# Finding a target minimum direct gap among crystals of space group Cm

A minimum direct gap of 2.8 eV, within 0.2 eV, is looked for among 11 crystals of space group Cm. Candidates are calculated singly with HSE06 in VASP. The calculations were done on structures that had previously been relaxed with PBE. For each candidate, the mean atomic mass is known beforehand. These values are listed here.

| candidate | mean atomic mass (u) |
|---|---|
| Sc2AlGaIn2N6 | 41.7 |
| LuTa2AlSe8 | 99.6 |
| ScGa2InO6 | 39.5 |
| Sc2SiGeO7 | 27.5 |
| ScInO3 | 41.6 |
| Mg2TeS | 52.1 |
| La2SiGeO7 | 44.6 |
| Ga4In4As3P5 | 69.9 |
| Al2GaSbAs2 | 65.9 |
| Al6SbAs3P2 | 47.5 |
| Al4AsP3 | 34.5 |

The candidates were chosen with the help of a trend seen in earlier results for crystals of space group Cm: where the mean atomic mass is higher, the minimum direct gap is mostly smaller.

The search is started with LuTa2AlSe8. Its minimum direct gap is found to be 1.1 eV. Since the value is too low, a lower mean atomic mass is looked for. Ga4In4As3P5 (69.9 u) is chosen and gives 1.1 eV. Too low a value is found, so the search moves to a lower mean atomic mass. For Mg2TeS, with 52.1 u, 2.7 eV is obtained. This crystal matches the target of 2.8 eV within the tolerance and is taken as the result of the search.